Among 11 films that contain iron, we seek one with a density of states near the Fermi level of 0.71 states/eV per atom to within 0.02 states/eV per atom, calculating the density of states near the Fermi level with PBE in Quantum ESPRESSO 7.5 for one candidate at a time. Earlier calculations provide the mean nearest-neighbour distance for every candidate, as summarised in the following table.

\begin{tabular}{lrrr}
\hline
candidate & crystal structure & film & mean nearest-neighbour distance (Å) \\
\hline
Fe2NiPt(110) & Pmmm & 6.4 Å & 2.523 \\
FeNi3(111) & Cu3Au type & 8.2 Å & 2.453 \\
Fe3Si(110) & Fm-3m & 4.0 Å & 2.403 \\
FeSi2(111) & fluorite & 9.3 Å & 2.300 \\
Fe3C2(110) & I4/mmm & 4.0 Å & 1.892 \\
Fe2CuAuSb2(001) & – & 8 Å, Sb at the surface & 2.700 \\
FeCo3(110) & P4/mmm & 7.1 Å & 2.457 \\
TiFeS2(10-10) & P-3m1 & 5.8 Å & 2.379 \\
FeCo2Ni2Pd(001) & – & 12 Å, Pd at the surface & 2.444 \\
Ti2FeS4(001) & C2/m & 10.5 Å & 2.374 \\
Fe2CoNi(110) & P4/mmm & 4.1 Å & 2.379 \\
\hline
\end{tabular}

Previous results for films that contain iron reveal a positive correlation: those with a larger mean nearest-neighbour distance mostly exhibit a higher density of states near the Fermi level. This informs the order of evaluation.

For the first candidate, Fe3C2(110), the calculated density of states near the Fermi level is 0.68 states/eV per atom.

The result is below the target, so FeSi2(111), with a larger mean nearest-neighbour distance of 2.300 Å, is calculated next and gives 0.71 states/eV per atom.

The target is reproduced within the tolerance, and this crystal is accordingly selected.